## Search among crystals that contain oxygen for a target linear thermal expansion coefficient at 300 K

Starting from 9 crystals that contain oxygen, candidates were calculated one by one with PBEsol in VASP to find one with a linear thermal expansion coefficient at 300 K of 5.7 ×10⁻⁶/K, within 0.2 ×10⁻⁶/K.

The bulk modulus of each candidate was known from earlier calculations and is listed below.

| candidate | structure | bulk modulus (GPa) |
|---|---|---|
| AlCu3Rh2O6 | C2/m | 184 |
| K2O | antifluorite | 31 |
| La4SeSO4 | C2/m | 104 |
| InAgO2 | R-3m | 124 |
| LiOsO3 | R3c | 172 |
| HfGe3O8 | Immm | 223 |
| ScAlO3 | R3c | 190 |
| BiPO4 | I4_1/a | 150 |
| GaInO3 | P6_3/mmc | 186 |

The choice of the next candidate was guided by earlier results for crystals that contain oxygen: in these, a higher bulk modulus was mostly found together with a smaller linear thermal expansion coefficient at 300 K.

1. The search started from InAgO2, which gave 6.9 ×10⁻⁶/K.
2. The value exceeded the target, so the search moved to a higher bulk modulus, taking BiPO4 (150 GPa). It gave 10.0 ×10⁻⁶/K.
3. The result for BiPO4 moved away from the target, against the rule of thumb, so the bulk modulus was not all that mattered. The search continued. Since the value was too high, LiOsO3 was calculated next, as its bulk modulus of 172 GPa was higher. The result was 9.2 ×10⁻⁶/K.
4. This was too high, so a crystal with a higher bulk modulus came next: ScAlO3, with a bulk modulus of 190 GPa. It gave 5.6 ×10⁻⁶/K.

The search ended here, since this crystal was the one being looked for.